Matching a required transverse speed of sound within crystals that contain antimony

A transverse speed of sound of 2.15 km/s, to within 0.06 km/s, is sought among 14 crystals that contain antimony. One candidate at a time is calculated with MACE-MPA-0 in MACE 0.3.16.

The mean atomic mass of each candidate is already known and is listed below.

```
candidate    structure  mean atomic mass (u)
Sn2Sb2O7         Fd-3m                 53.90
Y3SbP2            Immm                 75.07
WMoSbAsP2           Pm                 89.74
Ga3InSbAs2P       Pmm2                 78.32
Al2Ga3InSb6       P3m1                 92.38
GaIn2SbAs2       I-4m2                 95.16
GaIn2Tl2Sb5       Imm2                131.69
Ag12Sn3Sb         Pmm2                110.77
GaIn2Sb3         I-4m2                110.77
ScPb2SbO6       P4/mmm                 67.71
BaSrCa2Sb2O       Imm2                 80.66
Al4GaSb5           R3m                 78.65
AlIn2BSb4        P-4m2                 94.31
Y3Sb2S           P-3m1                 90.38
```

Among crystals that contain antimony, those with a higher mean atomic mass have mostly been found to have a lower transverse speed of sound. The choice is guided accordingly.

A first calculation is made for AlIn2BSb4, giving 1.87 km/s. Since the result is too low, a lower mean atomic mass is required. The candidate BaSrCa2Sb2O (80.66 u) gives 2.25 km/s. By a straight line through the last two points, the target lies near a mean atomic mass of 84.25 u. WMoSbAsP2, with 89.74 u, comes closest and gives 2.80 km/s. With WMoSbAsP2, the distance to the target increases, so the mean atomic mass cannot be the only relevant quantity. The search is carried on. Since the result is too high, a higher mean atomic mass is required. The candidate Al2Ga3InSb6 (92.38 u) gives 2.18 km/s. This crystal is accordingly taken as the one that was looked for, and no further crystals are examined.